Among 16 crystals that contain sodium, a crystal with a density of 6.41 g/cm³, within 0.20 g/cm³, is sought. Calculations with MACE-MPA-0 in MACE 0.3.16 are carried out for one candidate after another.

For all candidates, the mean atomic mass is known beforehand. The values are listed below.

| candidate | structure | mean atomic mass (u) |
|---|---|---|
| NaBF4 | Cmcm | 18.30 |
| Na2CdSe2O6 | R-3m | 37.48 |
| Na3YBr6 | Fm-3m | 63.73 |
| Na2Li4MnCl8 | I4/mmm | 27.49 |
| Na2PtH6 | Fm-3m | 27.46 |
| NaTa2AgO6 | R3 | 58.88 |
| Na3CuO2 | R-3c | 27.42 |
| NaLaRu2O6 | Amm2 | 46.00 |
| NaAlSi2O6 | C2/c | 20.21 |
| CsNaCd8Sb6 | Pmmm | 111.61 |
| NaLi6BiO6 | R-3m | 26.40 |
| KNa2CuO2 | I4mm | 30.10 |
| Na3MnPCO7 | P2_1/m | 21.45 |
| NaLiNb2N4 | P2/m | 33.97 |
| Ba2NaReO6 | Fm-3m | 57.99 |
| NaLaGe2O6 | I-42m | 40.32 |

Among crystals that contain sodium, a higher mean atomic mass has mostly been found together with a higher density in earlier results, and the selection was guided accordingly.

The search begins with NaBF4, which gives 2.38 g/cm³. A crystal with a higher mean atomic mass is required, as the last value is too low. NaTa2AgO6, whose mean atomic mass is 58.88 u, yields 7.89 g/cm³. A straight line through the last two results puts the target at a mean atomic mass of about 47.98 u. Of the remaining candidates, NaLaRu2O6 comes closest with 46.00 u, and it gives 6.33 g/cm³. The target 6.41 g/cm³ is thereby met, so this crystal was taken as the one looked for.